## Biaxial strain in the (001) plane as a control on the mean nearest-neighbour distance of Zr2NiPtSi4 (Pm)

Using PET-OMat-S in UPET 0.3.1, we look for the biaxial strain in the (001) plane that brings the mean nearest-neighbour distance of Zr2NiPtSi4 (Pm) to 2.502 Å, allowing a tolerance of 0.002 Å. It should be kept in mind that the calculations were restricted to -2, -1, 0, +1 and +2 %.

At +1 %, the initial run returns 2.526 Å. The current value is too high, and the physics offers a clear guide here: stretching a crystal usually moves its atoms apart. Following this, the search turns to 0 %, where the value is 2.518 Å. A straight line through the last two runs reaches the target at about -2.0 %. The nearest available setting is -2 %, which gives 2.502 Å. The value falls within the tolerance, and the search stops here, having used three runs.